# Matching a target density within a set of crystals that contain selenium

We searched 14 crystals that contain selenium for a density of 4.85 g/cm³ (within 0.20 g/cm³). The density of each candidate was computed in turn with SevenNet-0+D3(BJ) in SevenNet.

The mean atomic mass is already known for every candidate and is listed below.

```
candidate,mean atomic mass (u)
AlGa2Tl3TeSe5 (Cm),108.50
Sb2Te2Se (R-3m),115.54
Al2SeS (R3m),41.25
PrBiSe2Cl2 (P4mm),96.46
Na3AlSiSe (Ima2),33.83
W2SeS3 (Pmc2_1),90.47
Hf3Se2S4 (P-3m1),91.29
Sb4Te3Se3 (Cm),110.68
Mo2Se3S (C2/m),76.81
FeTeSe (Pmn2_1),87.47
Mg2ZnCdSeS3 (Cm),50.19
Ga2SeS (R3m),62.62
HgCdSe2 (P3m1),117.74
Ga4TeSeS2 (R3m),68.70
```

In earlier results for crystals that contain selenium, candidates with a higher mean atomic mass mostly also had a higher density, so we let the mean atomic mass steer the search.

The search starts with HgCdSe2, which gives 6.69 g/cm³. Being above the target, this calls for a candidate with a lower mean atomic mass. Hf3Se2S4, at 91.29 u, gives 6.83 g/cm³. The rule of thumb fails for Hf3Se2S4, whose result moved away from the target. The mean atomic mass is clearly not all that counts, but we keep going. Since the value is too high, the next candidate should have a lower mean atomic mass. We chose Ga2SeS, with 62.62 u, and found 4.54 g/cm³. A linear estimate from the two latest results points to a mean atomic mass around 66.50 u, and Ga4TeSeS2 (68.70 u) is the nearest candidate still left. It gives 4.75 g/cm³. This is close enough to 4.85 g/cm³ to satisfy the tolerance, and we take this crystal as the result.